An ionisation energy of 5.975 eV, to within 0.030 eV, is sought among 12 films that contain aluminium. One candidate at a time is calculated with HSE06@PBE in GPAW 26.7.0. The geometries used here had been relaxed with PBE. The table below lists the candidates together with their band gap, as obtained in earlier calculations.

| candidate | crystal structure | film | band gap (eV) |
|---|---|---|---|
| Al2InSb3(11-20) | P3m1 | 9.0 Å | 1.4 |
| AlIn3P4(010) | Cm | 4.1 Å | 2.6 |
| AlH3(010) | Pnnm | 7.4 Å | 4.1 |
| Al3Sb2As(11-20) | P3m1 | 8.6 Å | 1.4 |
| Al2GaAsN2(100) | P2_1 | 15.5 Å | 2.5 |
| GaAlSb2(010) | Cm | 4.4 Å | 1.7 |
| AlGa3As2P2(010) | Cm | 6.0 Å | 1.0 |
| AlGa2As3(11-20) | P3m1 | 6.1 Å | 0.9 |
| AlIn2As2P(010) | Cm | 8.4 Å | 1.9 |
| AlGa2AsP2(11-20) | P3m1 | 4.0 Å | 2.7 |
| Al2GaAs2P(010) | Cm | 10.0 Å | 1.6 |
| GaAlAs2(100) | P-4m2 | 6.1 Å | 0.9 |

Earlier results for films that contain aluminium show that a larger band gap mostly goes with a higher ionisation energy. This is used to guide the choice of candidates.

The first candidate is GaAlSb2(010), and its ionisation energy comes out as 5.297 eV.

Since the result is too low, a larger band gap is required. The candidate AlIn3P4(010) (2.6 eV) gives 5.991 eV.

The search is ended here, since this crystal is the one sought. It was found after two runs.